### Which biaxial strain in the (010) plane puts the density of Zn4S3O (Cm) where I want it

I am searching for the biaxial strain in the (010) plane that brings the density of Zn4S3O (Cm) to 4.389 g/cm³, within 0.010 g/cm³. Each run is a PBE+D3(BJ) calculation in VASP 6.6.1. The settings open to me are -2.4, -1.2, 0, +1.2 and +2.4 %, and nothing else.

Starting at 0 %, I get 4.444 g/cm³. Result is too high. From physics, stretching a crystal usually lowers its density. Next I ran +2.4 %, and it gave 4.323 g/cm³. A straight line through the last two runs reaches the target at about +1.1 %. The nearest setting available is +1.2 %, which gives 4.385 g/cm³. This one is within tolerance: 4.385 g/cm³ at +1.2 %, after three runs.